Which of 11 crystals that contain fluorine has a density of 3.36 g/cm³, within 0.09 g/cm³? To answer this, PET-MAD-S 1.6+D3(BJ) calculations in UPET 0.3.1 were run for one candidate at a time. The candidates and their known mean atomic masses are listed below.

```
candidate         structure  mean atomic mass (u)
Ba3CaF8               Pm-3m                  50.3
Ca3MgF8                Cmmm                  24.7
Sr2CaF6               P-3m1                  36.6
Cs2AlAgF6             Fm-3m                  51.5
CaClF                P4/nmm                  31.5
SrCdI2F2               R-3m                  82.0
BaAgTeF              P4/nmm                  97.9
NaMgF3     cubic perovskite                  20.9
ScF3              ReO3 type                  25.5
KAlAgF5                Pmmm                  33.6
CsRb2ScF6              I4/m                  46.3
```

For crystals that contain fluorine, earlier results indicated that the density was mostly higher when the mean atomic mass was higher. Candidates were picked on that basis.

The first calculation, for Ba3CaF8, returned 4.66 g/cm³.

Too high. A lower mean atomic mass was sought, and Ca3MgF8, at 24.7 u, gave 3.30 g/cm³.

With this result inside the tolerance, the crystal was identified and no further candidates were examined. The search used two runs.